# SiC (wurtzite): finding the strain along [1-100] under uniaxial stress that gives a chosen density

For SiC (wurtzite) I wanted the strain along [1-100] under uniaxial stress at which the density reaches 3.25 g/cm³, within 0.01 g/cm³. I searched for it with PBEsol calculations in VASP. Runs can be done at -1.2, 0, +1.2 and +2.4 % and at no other setting.

The first run, at 0 %, gave 3.21 g/cm³.

The current value is too low. Stretching a crystal usually lowers its density, so I chose -1.2 % as the next setting. It gave 3.24 g/cm³. Since this lies within the tolerance, no further runs were needed. The search took two runs in total.